Runs with PBE in VASP 6.6.1 search for the share of Ga replaced by In that brings the lattice parameter a of GaN (zinc blende) to 4.932 Å, within 0.030 Å. Runs are possible only at 0, 25, 50, 75 and 100 %.

Run one: 50 %, giving 4.799 Å. Below target. A second run at 25 % is needed to see the direction, and it gives 4.675 Å. By a linear estimate, the target lies near 77 %. The next run uses the nearest setting, 75 %, and returns 4.924 Å. Here the search ends, since the result is within the tolerance.